SiS2 (Ibam): setting the effective hole mass by adjusting the pressure

The aim was an effective hole mass of 0.82 mₑ for SiS2 (Ibam), within 0.03 mₑ, by adjusting the pressure. All runs were r2SCAN calculations in Quantum ESPRESSO. For the geometries, I used structures that had been relaxed with PBE+D3(BJ) beforehand. We can run at 0, 2, 4 and 8 GPa, but not at anything in between or beyond those.

Starting at 0 GPa, I obtained 1.48 mₑ.

The first run used a setting at one end of the range, and its result was too high. That leaves only the settings on one side, so I tried 4 GPa next, which gave 1.00 mₑ.

Still short of the target, though heading the right way, so I pushed on to 8 GPa and got 0.83 mₑ.

That falls within the tolerance, so no further runs were needed.